Search over 11 crystals of two elements. Target mean nearest-neighbour distance: 2.797 Å within 0.030 Å. Each candidate is a separate PBE+D3(BJ) calculation in VASP 6.6.1. Already available for all candidates: the mean atomic mass.

| candidate | structure | mean atomic mass (u) |
|---|---|---|
| NbSe2 | P6_3/mmc | 83.62 |
| TaTe2 | P6_3/mmc | 145.38 |
| BiSe | zinc blende | 143.98 |
| SiS2 | P6_3/mmc | 30.74 |
| InBr3 | C2/m | 88.63 |
| Al2Te3 | P-3m1 | 87.35 |
| HfO2 | CdI2 type | 70.16 |
| Te2S | C2 | 95.75 |
| Cu3Au | Cu3Au type | 96.90 |
| VCl2 | CdI2 type | 40.61 |
| LiO8 | C2/m | 14.99 |

Among crystals of two elements, a higher mean atomic mass mostly goes with a larger mean nearest-neighbour distance. This is known from earlier results. The search uses it to pick candidates.

SiS2 is calculated first. It gives 2.355 Å.

That is too low. Next comes a crystal with a higher mean atomic mass: HfO2, at 70.16 u. It gives 2.098 Å.

The rule of thumb fails for HfO2. Other factors besides the mean atomic mass matter. The search continues. Since the result is too low, the next candidate has a higher mean atomic mass. This is TaTe2, with 145.38 u. Its result: 2.787 Å.

This is the crystal that was looked for. The search ends here.